A worked search through crystals that contain gallium for a given band gap

Here it is shown how one of 12 crystals that contain gallium can be found with a band gap within 0.080 eV of 0.609 eV. Each calculation is made with PBE in VASP and covers a single candidate. The volume per atom of each candidate is known from earlier calculations and is listed in the following table.

| candidate | structure | volume per atom (Å³) |
|---|---|---|
| GdGa3B4O12 | R32 | 10.0 |
| GaCu3 | P6_3/mmc | 12.7 |
| GaInO2 | P3m1 | 17.7 |
| TiGaInAs3 | P3m1 | 26.1 |
| GaB2P3 | Cmc2_1 | 14.4 |
| Sc2GaInO6 | P-3m1 | 12.6 |
| Ga2In3BN6 | Cm | 12.7 |
| Y2Sc4GaN7 | R3m | 12.2 |
| AlGaIn2N4 | I-42m | 13.5 |
| NbGaGeC | R3m | 17.4 |
| Ga4Sb3As | P3m1 | 28.4 |
| Y2GaBN4 | Pm | 12.3 |

In earlier results for crystals that contain gallium, crystals with a larger volume per atom mostly showed a smaller band gap. Candidates are therefore picked with this trend in mind. A value of 0.000 eV is obtained for TiGaInAs3, the first candidate. The value is too low. The next candidate is therefore GaInO2, whose volume per atom of 17.7 Å³ is smaller, and 0.000 eV is found for it. A smaller volume per atom should bring the value up, so GaB2P3 is chosen, with 14.4 Å³. Its result is 0.266 eV. The next candidate is chosen with a straight line through the last two results, which meets the target at a volume per atom of about 10.1 Å³. This is closest to GdGa3B4O12 (10.0 Å³), which gives 2.694 eV. A straight line through the last two results puts the target at a volume per atom of about 13.8 Å³. Of the remaining candidates, AlGaIn2N4 comes nearest, with 13.5 Å³, and gives 0.654 eV. This result lies within the tolerance, and the search among the crystals is stopped here after five runs.